At which biaxial strain in the (111) plane does the density of RbF (rock salt) reach 3.65 g/cm³, within 0.01 g/cm³? Calculations with MACE-MPA-0 in MACE 0.3.16 answer this. Calculations are available only at the following settings: 0, +0.8, +1.6 and +2.4 %.

At 0 %, the starting point, the result is 3.71 g/cm³. The value so far is too high. Since stretching a crystal usually lowers its density, the next setting lies on the side that corrects this, and it is +1.6 %. It gives 3.65 g/cm³. The target of 3.65 g/cm³ is thus met within the tolerance, and the search ends.